The biaxial strain in the (111) plane that gives MgO (rock salt) a chosen mean nearest-neighbour distance

At what biaxial strain in the (111) plane does MgO (rock salt) have a mean nearest-neighbour distance of 2.096 Å, within 0.002 Å? Rigid-ion Morse runs in LAMMPS 22 Jul 2025 are used to find out. The available settings are -2.4, -1.2, 0, +1.2 and +2.4 %, and nothing in between can be run.

A first calculation at 0 % returns 2.120 Å. So far the result is too high, and stretching a crystal usually moves its atoms apart. That points to -2.4 %, which gives 2.097 Å. Here the search ends, since the result is within the tolerance.